**The share of Si replaced by Ge at which SiO2 (P4_12_12) reaches the target formation energy**

The task is to determine the share of Si replaced by Ge that brings the formation energy of SiO2 (P4_12_12) to -2.716 eV/atom ± 0.060 eV/atom, by calculations with MACE-MPA-0+D3(BJ) in MACE. Results can be obtained at 0, 25, 50, 75 and 100 %, but not at intermediate settings.

At 75 %, the starting point, the result is -2.103 eV/atom. A second point is needed, as the first is too high and says nothing about the trend. At 50 % the value is -2.392 eV/atom. By a linear estimate from the two most recent runs, the target lies at about 22 %. At 25 %, the nearest available setting, the result is -2.693 eV/atom. The target was -2.716 eV/atom. This result is within the tolerance, so no further run is needed.